# Looking through crystals that contain aluminium for a set value of density of states near the Fermi level

Runs with LDA in SIESTA 5.4.2 are made on 11 crystals that contain aluminium, one candidate at a time, to find one with a density of states near the Fermi level of 0.545 states/eV per atom to within 0.020 states/eV per atom. The crystal structures had been relaxed beforehand with PBE+D3(BJ). Each candidate's mean atomic mass is already on hand and is given in the table below.

| candidate | mean atomic mass (u) |
|---|---|
| TiAlPd4I2 (Imm2) | 94.3 |
| NbAlP2I2 (P2/m) | 72.6 |
| Al4Te3Se3 (P2/m) | 72.8 |
| Al4As2PN (Pmm2) | 37.8 |
| VAlTe4 (P2/m) | 98.1 |
| AlPN2 (P-6m2) | 21.5 |
| Zr2AlPd3Cl2 (I-4m2) | 74.9 |
| AlB3AsN3 (Pmm2) | 22.0 |
| Al2B2PN3 (R3m) | 18.6 |
| AlB3PN3 (Pmm2) | 16.6 |
| Al2Cu (I4/mmm) | 39.2 |

For crystals that contain aluminium, earlier data show a higher density of states near the Fermi level mostly accompanying a higher mean atomic mass. That trend informs which candidate comes next.

The calculation for VAlTe4, the first candidate, gives 0.624 states/eV per atom.

That is too high, so a crystal with a lower mean atomic mass is next: TiAlPd4I2, whose mean atomic mass is 94.3 u. It gives 0.759 states/eV per atom.

TiAlPd4I2 went the wrong way, contrary to the rule of thumb. Clearly mean atomic mass does not settle the matter on its own, and we carry on. As the result is above the target, the next candidate should have a lower mean atomic mass. Al4Te3Se3, at 72.8 u, comes out at 0.183 states/eV per atom.

Since that is too low, Zr2AlPd3Cl2 is run next for its higher mean atomic mass (74.9 u). It gives 0.553 states/eV per atom.

That matches the target of 0.545 states/eV per atom. Search closed after four runs.